# Finding the biaxial strain in the (110) plane that gives AlCu3 (Fm-3m) a wanted volume per atom

For AlCu3 (Fm-3m), we look for the biaxial strain in the (110) plane that brings the volume per atom to 11.715 Å³, within 0.020 Å³. Each setting is calculated with SCAN+rVV10, using VASP. The available settings are -1.5, -0.75, 0, +0.75 and +1.5 %. Runs at other values are not possible.

At -0.75 % the result is 11.642 Å³. The value so far is too low. Since stretching a crystal usually gives it more volume, the next setting should lie on the side that corrects this, so the next run uses +0.75 %. It gives 11.879 Å³.

A linear estimate through the two latest runs points to about -0.29 %. Taking the nearest setting, 0 %, we obtain 11.763 Å³. The search ends without a match. The target 11.715 Å³ lies between the results for -0.75 % and 0 %, which are neighbouring settings, but neither result is within the tolerance. The closer one is 0 %, with 11.763 Å³. A straight line between the two results reaches the target at about -0.30 %.